# Setting the mean nearest-neighbour distance of Ga2In3Sb5 (Cm) by means of strain along [100] under uniaxial stress

At which strain along [100] under uniaxial stress does the mean nearest-neighbour distance of Ga2In3Sb5 (Cm) come to 2.701 Å, within 0.001 Å? The search answers this with PBEsol calculations in VASP 6.6.1. Calculations are available only at -2.4, -1.2, 0, +1.2 and +2.4 %.

The search starts at 0 %. The result is 2.718 Å. A result that is too high calls for a change of setting. The change is chosen because stretching a crystal usually moves its atoms apart. -2.4 % is taken next. It yields 2.701 Å. The tolerance is met. The search took two runs in total.